Searching over pressure for a target volume per atom in YS (rock salt)

Here we search for one setting. What pressure brings the volume per atom of YS (rock salt) to 20.93 Å³? We accept any result within 0.02 Å³. The runs use Quantum ESPRESSO with PBE. Our choice is limited to 0, 0.5, 1 and 2 GPa. Any other setting is outside what we can compute.

First try: 0.5 GPa. This gives 21.04 Å³. So far the value is too high. Since pressure lowers the volume per atom, the search moves to 1 GPa. That run gives 20.93 Å³. That is within the tolerance, so the search ends.